## Search among crystals that contain antimony for a target band gap

To identify which of 10 crystals that contain antimony reaches a band gap of 0.222 eV, within 0.050 eV, the candidates are calculated in turn with PBE in CP2K. Earlier calculations give the following values of the formation energy for the candidates.

| candidate | formation energy (eV/atom) |
|---|---|
| Al4Sb2PN (R3m) | -0.178 |
| Cu2Ru2SbAs (P4mm) | 0.016 |
| PdSb (NiAs type) | -0.323 |
| Al3Ga3BiSb3As2 (Cm) | -0.190 |
| Al5Sb2As3 (R3m) | -0.324 |
| Li2TaSbO6 (R-3) | -2.090 |
| Al2SbP (P3m1) | -0.330 |
| Al4SbAs2P (I-42m) | -0.446 |
| GeSn3Sb4 (P-3m1) | 0.079 |
| NiSb (NiAs type) | -0.171 |

For crystals that contain antimony, a higher formation energy has mostly been found together with a smaller band gap. The next candidate is chosen on this basis.

The search starts with Al4Sb2PN, giving 0.000 eV. As the value is too low, Al5Sb2As3 is calculated next, its formation energy being lower at -0.324 eV/atom. The result is 0.498 eV. From a linear estimate through the last two results, the target corresponds to a formation energy of about -0.243 eV/atom. The closest remaining candidate is Al3Ga3BiSb3As2, with -0.190 eV/atom, which yields 0.217 eV. This crystal matches the target of 0.222 eV, and the search is stopped.